Among 8 crystals that contain aluminium, we seek one with a formation energy of -0.407 eV/atom within 0.040 eV/atom. The formation energy is calculated for one candidate at a time with PET-MAD-S 1.6 in UPET.

Previously calculated values of the volume per atom are available for all candidates and are reported in the table that follows.

| candidate | volume per atom (Å³) |
|---|---|
| AlInBN3 (P3m1) | 10.576 |
| AlGa3Sb4 (Amm2) | 29.076 |
| YScAlN3 (C2/m) | 11.573 |
| Al5As3P2 (R3m) | 21.936 |
| Al3B5P4N4 (Cm) | 11.921 |
| Hf4AlGa (P4/nbm) | 19.884 |
| Al3CuPt (P3m1) | 15.385 |
| Sc2AlInN4 (Imma) | 10.920 |

The choice of the next candidate is informed by earlier results for crystals that contain aluminium, in which the formation energy tends to be higher where the volume per atom is larger. We begin with AlInBN3, for which the formation energy comes out as -0.505 eV/atom. The value lies below the target. The next candidate, Al3B5P4N4, has a larger volume per atom of 11.921 Å³ and gives -0.425 eV/atom. Its result meets the target of -0.407 eV/atom, so this is the crystal that was looked for.